Among 9 crystals of space group Pmmm, we look for a formation energy of -2.32 eV/atom with a tolerance of 0.06 eV/atom. The formation energy of each candidate is calculated with SevenNet-0 in SevenNet, one at a time.

The following table shows each candidate with its known mean atomic mass.

| candidate | mean atomic mass (u) |
|---|---|
| MnFeCoNi5 | 57.9 |
| MnFePd5Pt | 104.7 |
| Ti2NClF2 | 30.5 |
| NiPtIrRu | 136.8 |
| CoNiW2 | 121.3 |
| Fe2CoNi4Pt | 75.1 |
| NaZnHCl2 | 32.1 |
| Ge3SnO8 | 38.7 |
| Cs2CdPbBr5Cl | 102.0 |

To decide which candidate to try, we use what is known about crystals of space group Pmmm. Earlier results show that those with a higher mean atomic mass mostly have a higher formation energy.

The first candidate is MnFeCoNi5. Its formation energy comes out as -0.03 eV/atom.

The result is above the target. The next choice is a crystal with a lower mean atomic mass: Ti2NClF2, at 30.5 u. It gives -2.31 eV/atom.

The result lies within the tolerance around the target, which makes this crystal the answer to the search.